## Crystals of space group Fd-3m: looking for a suitable density

I looked for one of 11 crystals of space group Fd-3m with a density of 4.9 g/cm³ within 0.2 g/cm³, calculating the candidates one by one with r2SCAN in VASP 6.6.1. The mean atomic mass of every candidate is already known and is listed below.

| candidate | mean atomic mass (u) |
|---|---|
| Lu2Si2O7 | 47 |
| HfO2 | 70 |
| Sc2Zr2O7 | 35 |
| Ni3S4 | 43 |
| In3Te4 | 122 |
| ZnCu | 64 |
| Hf3N4 | 84 |
| Ir | 192 |
| Si3Sb4 | 82 |
| TaTlO3 | 87 |
| Sc2Os2O7 | 53 |

I chose candidates with one trend in mind: in earlier results for crystals of space group Fd-3m, those with a higher mean atomic mass tend to have a higher density. The search began with Sc2Os2O7, giving 8.0 g/cm³. That is too high, so the next candidate had a lower mean atomic mass: Sc2Zr2O7, at 35 u. It gave 4.8 g/cm³. This crystal fits the target, so no further candidates needed checking.